The aim was to identify the strain along [100] under uniaxial stress at which GeC (Pm) has a volume per atom of 12.65 Å³, within 0.01 Å³. To this end, PBE calculations were carried out with GPAW. Runs can be performed only at the settings -1, -0.5, 0, +0.5 and +1 %, and no intermediate values are accessible.

The first calculation, performed at 0 %, yielded 12.62 Å³.

The value obtained so far was too low. Since stretching a crystal usually gives it more volume, the search moved to +1 %, which gave 12.68 Å³.

A straight line through the last two runs reaches the target at about +0.50 %. The nearest available setting, +0.5 %, gave 12.65 Å³.

Agreement within the tolerance was thereby reached after three runs, and the search was ended.